This section determines, by PBE calculations in SIESTA 5.4.2, the biaxial strain in the (0001) plane that brings the minimum optical phonon frequency of WC (WC type) to 551.0 cm⁻¹ with a tolerance of 4.0 cm⁻¹. Only the settings 0, +1, +2 and +3 % are available for these runs.

Starting at 0 % yields 579.1 cm⁻¹. The first run was made at one end of the range of settings, and its value came out too high. Only settings on one side of it therefore remain, so +2 % was run next, giving 544.4 cm⁻¹. Since the target falls between the values at 0 % and +2 %, a run at +1 %, which sits between them, comes next. This gives 563.1 cm⁻¹. The target of 551.0 cm⁻¹ falls between the results for +1 % and +2 %, two neighbouring settings, and outside the tolerance of both. The search therefore closes with no setting found. The nearest result is 544.4 cm⁻¹, from +2 %, and a straight-line estimate places the target at about +1.6 %.